The density of states near the Fermi level of 9 elemental crystals is calculated one candidate at a time, with revPBE+D3(BJ) in CP2K, until one reaches 0.36 states/eV per atom within 0.01 states/eV per atom.

Earlier calculations give the volume per atom for each candidate, as follows.

```
candidate,volume per atom (Å³)
Ag (hcp),16.67
Cd (hcp),21.05
La (hcp),36.54
Tl (hcp),29.56
Ag (fcc),16.60
Sn (fcc),26.53
Al (fcc),15.07
Au (fcc),16.90
In (hcp),26.14
```

The choice is guided by earlier results for elemental crystals: a larger volume per atom usually comes with a higher density of states near the Fermi level.

1. La is calculated first and gives 1.77 states/eV per atom.
2. Too high. Next is a crystal with a smaller volume per atom: Al, at 15.07 Å³. It gives 0.36 states/eV per atom.

That is close enough to the target, and this crystal is the one looked for.